Tuning the mean nearest-neighbour distance of YSc2N3 (Cmcm) by share of Sc replaced by In

Goal: find the share of Sc replaced by In that brings the mean nearest-neighbour distance of YSc2N3 (Cmcm) to 2.201 Å within 0.002 Å, using PET-MAD-S 1.6 calculations in UPET. Only the following settings can be run: 0, 25, 50, 75 and 100 %.

The first run, at 25 %, gives 2.155 Å. Too low. A single run gives no direction, so I added a run at 50 % and got 2.177 Å. The straight line through the last two results meets the target at about 77 %. At 75 %, the closest setting, the result is 2.178 Å. Closer, but still short of the target. Going further, to 100 %, gives 2.202 Å. The result is within tolerance of the target, so no further runs are needed. Total: four runs. If I interpolate between the runs, 2.201 Å itself would fall at about 99.0 %.

The table below lists every run described above, in the order I made them.

| share replaced (%) | mean nearest-neighbour distance (Å) |
|---|---|
| 25 | 2.155 |
| 50 | 2.177 |
| 75 | 2.178 |
| 100 | 2.202 |